The question here is which of 9 crystals that contain tin has a mean nearest-neighbour distance of 2.7429 Å, within 0.0300 Å. The mean nearest-neighbour distance is calculated for one candidate at a time with PET-OMat-S in UPET.

Each candidate's mean atomic mass is known in advance, as the following table shows.

```
candidate          mean atomic mass (u)
Sn2SeS (P4/mmm)                   87.11
Pd3Sn2Sb2 (Cm)                   114.31
Ge4SnC (Cm)                       70.21
HfSnC2 (P-4m2)                    80.31
GeSn (wurtzite)                   95.67
Zr2Ge3Sn2C (R3m)                  81.22
TiSnPb2O6 (P4mm)                  67.70
MnPt2Sn (Heusler)                140.95
SnPb5Se2S4 (P1)                  120.07
```

The choice of the next candidate draws on earlier results for crystals that contain tin: there, a higher mean atomic mass mostly accompanies a larger mean nearest-neighbour distance.

First, Zr2Ge3Sn2C is calculated, giving a mean nearest-neighbour distance of 2.4929 Å. Too low a result points to a higher mean atomic mass, and GeSn, at 95.67 u, is calculated next, yielding 2.6899 Å. Next comes Pd3Sn2Sb2, chosen for its higher mean atomic mass of 114.31 u because the last result was too low, and it yields 2.7378 Å. Since the result is close enough to the target of 2.7429 Å, this is the crystal sought, found after three runs.